**Finding the biaxial strain in the (0001) plane that gives HfTi3NbN5 (R3m) a chosen volume per atom**

Which biaxial strain in the (0001) plane gives HfTi3NbN5 (R3m) a volume per atom of 10.387 Å³? A deviation of up to 0.007 Å³ is accepted. The volume per atom is calculated with SevenNet-0 in SevenNet. The choice of setting is limited to -1, -0.5, 0, +0.5 and +1 %.

At 0 %, the result is 10.325 Å³.

So far the result is too low. We know that stretching a crystal usually gives it more volume. That points to +0.5 %, which gives 10.358 Å³.

The linear estimate from the last two runs is about +0.94 %. We take +1 %, the nearest available, and obtain 10.391 Å³.

The target is 10.387 Å³, and this result lies within the tolerance. We stop here.